The question is which number of layers brings the band gap of HfSeS (C2/m) to 0.595 eV, within 0.005 eV. It is answered with LDA in SIESTA 5.4.2. Structure relaxation was done with r2SCAN+D3(BJ) prior to the calculations listed here. Values are available at 1, 2, 3 and 5 layers. Other settings have no entries.

First run: at 3 layers, 0.524 eV. This is too low. One run does not show which way to go, so a second run is made at 1 layer. It gives 0.597 eV. This is within the tolerance. The search ends here.